# Finding the strain along [001] under uniaxial stress that gives Co3NiSi8 (I4/mmm) a wanted volume per atom

The task is to find the strain along [001] under uniaxial stress at which the volume per atom of Co3NiSi8 (I4/mmm) reaches 12.459 Å³, within 0.006 Å³. We answer it with PET-MAD-S 1.6 calculations in UPET 0.3.1. Here the available settings are -3, -2, -1 and 0 %, and results exist for no others.

The first run, at 0 %, gives 12.536 Å³.

We know that stretching a crystal usually gives it more volume. With the value so far too high, this tells us to continue with -2 %, and that run yields 12.456 Å³.

This is within the tolerance, so the search ends here after two runs.